This search looked among 12 crystals that contain tellurium for one with a transverse speed of sound of 2.65 km/s, within 0.04 km/s. Candidates were calculated one after another using Stillinger-Weber in LAMMPS.

The mean atomic mass was available for all candidates before the search and is shown in the following table.

```
candidate      structure  mean atomic mass (u)
ZnHg8Te6S3          P31m                 140.7
Zn3TeSeS            P3m1                  72.5
Cd4TeS3            P-4m2                  84.2
Zn5Te2SeS2           R3m                  72.5
CdHgTeSe           I-4m2                 129.9
Zn8Te4Se3S         I-4m2                  81.4
Cd3TeSeS            P3m1                  96.0
Cd4TeSeS2             P1                  90.0
ZnCd3Te3Se          Amm2                 108.0
CdHg5Te2Se2S2         C2                 132.7
ZnCdHgTe3             P1                 126.9
Zn4Cd4Te5S3         P3m1                  90.3
```

For crystals that contain tellurium, earlier results indicated that the transverse speed of sound is mostly lower where the mean atomic mass is higher. This was used to pick candidates.

The first candidate was CdHgTeSe, with a transverse speed of sound of 1.69 km/s.

To raise the value, a lower mean atomic mass was needed. Zn3TeSeS, with a mean atomic mass of 72.5 u, came next and gave 2.65 km/s.

With this, the crystal matching 2.65 km/s had been found, after two runs.